At what pressure does the lattice parameter a of MgPbF6 (P4/mmm) reach 4.100 Å, within 0.005 Å? To be settled by PBEsol calculations in GPAW. Calculations are limited to the settings 0, 1.5, 3, 4.5 and 6 GPa.

Starting at 0 GPa gives 4.176 Å. 3 GPa next, because the value is too high and pressure usually shortens the lattice parameters. Result: 4.123 Å. The last two runs, joined by a straight line, meet the target at roughly 4.3 GPa. Using 4.5 GPa, the nearest available, gives 4.100 Å. Inside the tolerance, so search finished. Total: three runs.